Here the strain along [001] under uniaxial stress serves as the setting to be tuned. The goal is a minimum direct gap of 7.51 eV for LiBO2 (P2_1/c), within 0.01 eV, as calculated with HSE06@PBE in GPAW. Structural relaxation preceded these calculations and was done with PBEsol. The calculations are available only at the following settings: -2.25, -1.5, -0.75 and 0 %.

The first run, at 0 %, gives 7.45 eV.

The first run was made at an extreme setting. Its result was too low. This left only the settings on one side as candidates. The next choice was -0.75 %, which gave 7.51 eV.

The result meets the target of 7.51 eV within the tolerance. No further run is needed, and the search ends after two runs.